Our question is simple to state: what biaxial strain in the (0001) plane brings the band gap of In2SeS (P-6m2) to 0.646 eV, to within 0.030 eV? Calculations with r2SCAN+D4 in VASP will tell us. Runs are available at -1, 0, +1 and +2 % and at no other settings.

The first run, at +1 %, gives 0.825 eV.

Since the value is too high and one run gives no direction, we probe at +2 %. This gives 0.641 eV.

This is within the tolerance of the target, so the search ends here after two runs.

For the exact value of 0.646 eV, interpolation between the runs suggests about +1.97 %.